We want to find which of 14 films with (100) faces has an ionisation energy of 9.30 eV, within 0.20 eV. We calculate the ionisation energy for one candidate at a time with HSE06 in VASP. Before these calculations, we relax the crystal structures with PBEsol.

From earlier calculations, I already know the band gap of every candidate:

| candidate | crystal structure | film | band gap (eV) |
|---|---|---|---|
| Sc2GeTe4(100) | I-4m2 | 14.6 Å | 1.1 |
| GaIn4As4P(100) | I-4m2 | 4.2 Å | 1.9 |
| SnO2(100) | rutile | 11.9 Å | 2.9 |
| SiO2(100) | P4_12_12 | 7.5 Å | 7.4 |
| Ga3SbAs2(100) | I-4m2 | 6.2 Å | 0.3 |
| Zn2NCl(100) | Pna2_1 | 9.1 Å | 3.1 |
| ZrSe2(100) | P2_1/c | 19.2 Å | 0.9 |
| HfTiO4(100) | C2 | 7.3 Å | 4.8 |
| AlGa4As4P(100) | I-4m2 | 6.0 Å | 0.8 |
| CdPbS2(100) | Pmn2_1 | 7.7 Å | 2.4 |
| SiGeSn(100) | C2/m | 12.4 Å, H-capped | 1.1 |
| YbH2(100) | Pnma | 11.3 Å | 4.1 |
| Y2TeO2(100) | I4/mmm | 7.8 Å | 1.4 |
| TaBiTe4(100) | Pmn2_1 | 7.7 Å | 1.0 |

To choose the next candidate, I rely on earlier results for films with (100) faces: those with a larger band gap mostly have a higher ionisation energy.

1. The first candidate is TaBiTe4(100), and its ionisation energy is 5.16 eV.
2. With the result below the target, we turn to a larger band gap. The candidate HfTiO4(100) has a band gap of 4.8 eV and gives 8.74 eV.
3. Because the result is too low, we move to a larger band gap and choose SiO2(100) (7.4 eV). Its result is 9.37 eV.

That is close enough to 9.30 eV, and the search ends with this crystal.